# Searching crystals that contain nitrogen for a chosen electronic permittivity

Here are 8 crystals that contain nitrogen. We want one whose electronic permittivity comes to 6.44, within 0.10. Candidates are calculated one after another with PBEsol in VASP.

For each candidate, the band gap comes from earlier calculations. They are listed below.

\begin{tabular}{lr}
\hline
candidate & band gap (eV) \\
\hline
CaNbNO2 (P4mm) & 1.541 \\
AlIn2Si3C3N3 (P31m) & 2.268 \\
InB3N4 (P-43m) & 3.362 \\
ScBN2 (Pmc2\_1) & 1.213 \\
Li3BN2 (I4\_1/amd) & 3.239 \\
CsNO3 (R3m) & 3.179 \\
ScGaB2N4 (Cm) & 1.968 \\
Hf5GeN8 (Pm) & 1.325 \\
\hline
\end{tabular}

In earlier results for crystals that contain nitrogen, those with a larger band gap mostly had a lower electronic permittivity. This rule shapes which candidate comes next.

1. The first candidate is CsNO3. Its electronic permittivity comes out at 2.26.
2. The result falls short. We turn to a crystal with a smaller band gap: ScBN2, at 1.213 eV. Its result is 7.43.
3. A straight line through the last two results puts the target at a band gap of about 1.589 eV. Of the candidates left, CaNbNO2 comes nearest, at 1.541 eV. It gives 5.40.
4. Drawing a straight line through the last two results suggests a band gap of about 1.373 eV. Next is Hf5GeN8, which comes nearest with 1.325 eV. It returns 6.66.

The search ends here without a match. Judging by the results so far and the rule that guided the search, the wanted crystal should have a band gap between 1.325 eV and 1.541 eV. None of the untried candidates falls in that range. The closest result came from Hf5GeN8, with 6.66.